Candidates come from a set of 13 crystals that contain nickel, and r2SCAN calculations in the unnamed code give the longitudinal speed of sound of each in turn until one reaches 6.2 km/s, within 0.1 km/s. The following table gives the mean atomic mass of the candidates, known before the search.

```
candidate     structure  mean atomic mass (u)
CoNi2IrSi8         R-3m                  49.4
Ti2NiS4            C2/m                  40.4
Al6Ni3PtRu2      P4/mmm                  61.3
ZrTiNi2Ge2        P-4m2                  67.0
Ti2Ni3S2           R-3m                  48.0
ZnNiSn2           P-3m1                  90.4
Al2NiPt5         I4/mmm                 136.0
NiW3         Cu3Au type                 152.6
GaNiCu             P3m1                  64.0
AlNiRh             P3m1                  62.9
HfTiNi2O6            R3                  44.0
CaCoNiSi2         I-4m2                  42.8
Ni7Pd             Fm-3m                  64.7
```

Among crystals that contain nickel, a higher mean atomic mass mostly goes with a lower longitudinal speed of sound, according to earlier results. The search uses this to choose among the candidates.

1. A calculation on Al2NiPt5 opens the search and returns 4.9 km/s.
2. Too low, so we turn to ZnNiSn2, whose mean atomic mass of 90.4 u is lower. It gives 4.2 km/s.
3. With ZnNiSn2, the result moves the wrong way despite the rule of thumb. Other factors besides the mean atomic mass matter, and the search goes on. To bring the result up toward the target, we choose a lower mean atomic mass: Ti2NiS4 with 40.4 u, giving 6.4 km/s.
4. A linear estimate from the last two results points to a mean atomic mass near 44.9 u. The closest remaining candidate is HfTiNi2O6, at 44.0 u, and it yields 6.6 km/s.
5. For HfTiNi2O6, the rule of thumb fails: the result moves away from the target. The mean atomic mass is therefore only a rough guide, and we keep searching. To bring the result down toward the target, we choose a higher mean atomic mass: Al6Ni3PtRu2 with 61.3 u, giving 6.4 km/s.
6. A straight line through the last two results puts the target at a mean atomic mass of about 78.6 u. Of the remaining candidates, ZrTiNi2Ge2 comes nearest (67.0 u) and gives 6.2 km/s.

With this result, the crystal matches the target, and the search finishes.